Runs with PBEsol in VASP are used to find the biaxial strain in the (110) plane at which TiN (rock salt) reaches a mean nearest-neighbour distance of 2.062 Å. A deviation of up to 0.003 Å is accepted. The settings available for runs are -2, -1, 0, +1 and +2 %, and no others.

A run at 0 % comes first. It gives 2.103 Å. So far the result is too high. Since stretching a crystal usually moves its atoms apart, the next run uses −1 %. The result is 2.082 Å. Drawing a straight line through the last two results gives about −2.0 %. The nearest setting we can use is −2 %. There the value is 2.061 Å. The tolerance is met, so the search ends. It took three runs in total.

The table gives each run in the sequence in which it was done.

| strain (%) | mean nearest-neighbour distance (Å) |
|---|---|
| 0 | 2.103 |
| −1 | 2.082 |
| −2 | 2.061 |